Objective: find the pressure at which the density of SiGeO4 (Fmmm) reaches 2.57 g/cm³, within 0.02 g/cm³. Method: PBEsol calculations in Quantum ESPRESSO 7.5. The accessible settings are limited to 0, 4, 8, 12 and 16 GPa.

Run 1 at 0 GPa: 2.34 g/cm³. The current value is too low. Since pressure raises the density, the next run uses 8 GPa. It gives 2.50 g/cm³.

By a linear estimate, the target lies at about 11.5 GPa. Running at the nearest available setting, 12 GPa, gives 2.58 g/cm³. This is within tolerance of the target, and the search ends.